Using PBE in VASP, the volume per atom is calculated for candidates from a set of 15 crystals of space group Pm-3m that contain hydrogen, one after another, until one reaches 26.78 Å³ within 2.00 Å³. Before the search, the mean atomic mass of all candidates is known. The values are given below.

\begin{tabular}{lr}
\hline
candidate & mean atomic mass (u) \\
\hline
Rb3NaH & 56.1 \\
Zr3SbH & 79.3 \\
RbPtH6 & 35.8 \\
Sb8H & 108.3 \\
Lu3BeH3 & 76.7 \\
Ti3ZnH & 42.0 \\
PrBi3H & 153.8 \\
Cs4H & 106.5 \\
In3B2H3 & 46.1 \\
ZrPb3H & 142.8 \\
Al3Sn2H3 & 40.2 \\
Na4HF3 & 18.7 \\
NaH8 & 3.5 \\
CuMoH6 & 20.7 \\
K3TeH & 49.2 \\
\hline
\end{tabular}

Earlier results for crystals of space group Pm-3m that contain hydrogen indicate that the mean atomic mass and the volume per atom mostly rise together. Candidates with a higher mean atomic mass are therefore expected to have a larger volume per atom.

The search begins with ZrPb3H, and the calculation gives 23.07 Å³. This is too low, so the next candidate should have a higher mean atomic mass: PrBi3H, with 153.8 u. It gives 25.64 Å³. Since this result is within the tolerance of the target value, the search among the candidates is complete.